Out of 11 crystals of space group P-6m2, we want one whose mean nearest-neighbour distance comes to 2.79 Å, with a tolerance of 0.04 Å. The mean nearest-neighbour distance is computed with rev-vdW-DF2 in VASP, one candidate after another. We already know the mean atomic mass of all candidates. Here it is:

\begin{tabular}{lr}
\hline
candidate & mean atomic mass (u) \\
\hline
NbCrAs2Cl2 & 60.94 \\
MoSnSe4 & 88.42 \\
BP & 20.89 \\
ReWSe2S2 & 98.69 \\
CdSiSe2 & 74.61 \\
MnBN2 & 23.44 \\
TiReMo2Te8 & 120.56 \\
Ta3MoTe8 & 138.30 \\
MgSnTeSe & 87.40 \\
NbFeS4 & 46.17 \\
NbWSe2S2 & 83.13 \\
\hline
\end{tabular}

Within crystals of space group P-6m2, earlier results link the two properties. Crystals with a higher mean atomic mass mostly have a larger mean nearest-neighbour distance, and we pick the next candidate with this in mind.

We start with ReWSe2S2, which gives 2.48 Å. We are below the target. The next crystal, Ta3MoTe8, has a higher mean atomic mass (138.30 u) and gives 2.79 Å. That matches the target within the tolerance, and the search ends with this crystal.